The aim is to find the share of Si replaced by Ge for which Si (diamond) has a Debye temperature of 478.5 K, to within 10.0 K. Calculations with PBEsol, carried out in the unnamed code, serve this purpose. The set of permitted settings comprises 0, 25, 50 and 75 % and nothing beyond these.

The first run, at 75 %, gives 397.7 K. A result below the target at the outermost setting leaves only one direction open for the search. The calculation proceeds to 50 %, which gives 453.6 K. Although the previous step moved toward the target, it fell short. The search continues further at 0 %, which yields 624.2 K. The results at 0 % and 50 % fall on either side of the target, so the search continues at 25 %, which lies between them. The value obtained is 520.5 K. The target of 478.5 K is bracketed by the results for 25 % and 50 %, which are neighbours among the available settings, and neither is within the tolerance. The setting 50 % comes nearest, with 453.6 K, and a straight-line interpolation suggests that the target corresponds to about 41 %.

For reference, the runs are tabulated below in the order of their execution.

```
share replaced (%)  elastic Debye temperature (K)
75                                          397.7
50                                          453.6
0                                           624.2
25                                          520.5
```